### Finding a crystal with a set density among crystals that contain palladium

Candidates: 9 crystals that contain palladium. Target density: 6.018 g/cm³, within 0.200 g/cm³. Method: PET-OMat-S in UPET, one candidate at a time. The mean atomic mass of all candidates is already at hand:

```
candidate	structure	mean atomic mass (u)
PdPtGe	I-4m2	125
Fe3Co2Pd	Cmmm	65
Cu4Au3PdSn4	Amm2	119
La2CoPdSi4	Amm2	69
CoNi2Pd2	I4mm	78
Pd4PtRuBi6	R-3	165
PdIr	P-3m1	149
NiPdPt2Si4	Pm	83
CuPdSi2Ge2	R3m	62
```

Among crystals that contain palladium, a higher mean atomic mass mostly goes with a higher density. Earlier results show this. The choice of candidate follows it.

First up: NiPdPt2Si4, with a calculated density of 9.570 g/cm³.

The value lies above the target. A candidate with a lower mean atomic mass is needed. CuPdSi2Ge2, at 62 u, gives 6.125 g/cm³.

This crystal fits the requirement. No further candidates are needed.